Looking through crystals that contain nitrogen for a given band gap

Among 12 crystals that contain nitrogen, I searched for one with a band gap of 1.253 eV, within 0.100 eV. The calculations used PBE0@PBE in GPAW, one candidate per run. Before these calculations, the structures were relaxed with r2SCAN. The mean atomic mass is already known for each candidate. Here it is:

| candidate | mean atomic mass (u) |
|---|---|
| AlIn2N3 (I-4m2) | 50 |
| Mg2SiSnN4 (C2) | 31 |
| AlB5N6 (P3m1) | 14 |
| TaNO (C2/m) | 70 |
| KNO3 (R3m) | 20 |
| YAlGa2N4 (I-4) | 39 |
| Sn3N4 (I-43d) | 59 |
| Al3Ga3In2N8 (Pm) | 39 |
| GaAl3N4 (Cc) | 26 |
| Si3Ge3N8 (Pm) | 30 |
| Al5Ga3N8 (P1) | 29 |
| Y2Br3N (Ibam) | 72 |

Among crystals that contain nitrogen, a higher mean atomic mass mostly goes with a smaller band gap. That is what earlier results show. It guided my choice here. AlIn2N3 came first. Its band gap is 2.084 eV. Too high, so I picked Sn3N4, whose mean atomic mass is higher at 59 u. Its result is 1.260 eV. So Sn3N4 fits, with a result of 1.260 eV. I needed two runs to get there.